Searching crystals that contain magnesium for a given formation energy

This search goes through 10 crystals that contain magnesium for a formation energy of −0.9202 eV/atom, within 0.0500 eV/atom. LDA calculations in CP2K 2026.2 treat one candidate at a time. Candidates with their known mean atomic mass:

```json
[
  {"candidate": "MgHgTe2 (R3m)", "mean atomic mass (u)": 120},
  {"candidate": "MgCdSe2 (R-3m)", "mean atomic mass (u)": 74},
  {"candidate": "MgAg (CsCl type)", "mean atomic mass (u)": 66},
  {"candidate": "Ca2MgN2 (Cc)", "mean atomic mass (u)": 26},
  {"candidate": "Mg6Te5Se (P3m1)", "mean atomic mass (u)": 72},
  {"candidate": "CaMgSi2O6 (R-3)", "mean atomic mass (u)": 22},
  {"candidate": "MgNiAs (half-Heusler)", "mean atomic mass (u)": 53},
  {"candidate": "MgGaIn2 (I-4m2)", "mean atomic mass (u)": 81},
  {"candidate": "MgZnCd2O4 (R3m)", "mean atomic mass (u)": 47},
  {"candidate": "MgZn3Si2Ge2N8 (P1)", "mean atomic mass (u)": 33}
]
```

The choice is guided by earlier results for crystals that contain magnesium: where the mean atomic mass is higher, the formation energy is mostly higher as well.

MgCdSe2 comes first. Its formation energy is −0.8129 eV/atom.

Too high. Next comes Mg6Te5Se, with a lower mean atomic mass of 72 u. Result: −0.8658 eV/atom.

Since the value is too high, MgAg is tried next for its lower mean atomic mass of 66 u. It gives −0.2765 eV/atom.

The result for MgAg moved away from the target, against the rule of thumb. So the mean atomic mass is not all that counts. The search continues. Since the value is too high, MgNiAs is tried next for its lower mean atomic mass of 53 u. It gives −0.3513 eV/atom.

Above the target. MgZn3Si2Ge2N8 has a lower mean atomic mass, 33 u, and gives −0.9471 eV/atom.

This is the crystal that was looked for, so the search ends.